Among 12 crystals of four elements, the aim is an elastic constant C13 of 49.9 GPa (tolerance 3.0 GPa). Candidates are calculated one by one using PBEsol in SIESTA.

Below, each candidate is given with its volume per atom from prior calculations.

| candidate | structure | volume per atom (Å³) |
|---|---|---|
| ZnCd3SeS3 | R3m | 23.729 |
| BaSrPCl | P4/mmm | 30.404 |
| Sr2Y2P2C | P-6m2 | 26.375 |
| CdAg2SiS4 | I-42m | 21.835 |
| AlGaPN | P3m1 | 15.232 |
| Ba2TiSbS6 | P-3m1 | 23.872 |
| KNaNb2O6 | R3m | 12.596 |
| NbCu3Te3Se | R3m | 25.006 |
| RbBa2PCl2 | P-6m2 | 34.336 |
| ZnCdSn2O4 | P4/mmm | 13.943 |
| ZnPdPb2O6 | R3 | 12.597 |
| CuGePF | P4/mmm | 14.516 |

The choice of the next candidate follows a trend seen in earlier results for crystals of four elements: a larger volume per atom mostly accompanies a lower elastic constant C13.

1. The first candidate is Ba2TiSbS6, with an elastic constant C13 of 14.0 GPa.
2. To raise the result, the search moves to a smaller volume per atom with AlGaPN (15.232 Å³), which gives 58.4 GPa.
3. To lower the result, the search moves to a larger volume per atom with CdAg2SiS4 (21.835 Å³), which gives 61.0 GPa.
4. Against expectation, the value for CdAg2SiS4 moved away from the target, showing that volume per atom is not all that counts. To lower the result, the search moves to a larger volume per atom with ZnCd3SeS3 (23.729 Å³), which gives 52.4 GPa.

The search ends with ZnCd3SeS3, whose result of 52.4 GPa matches 49.9 GPa after four runs.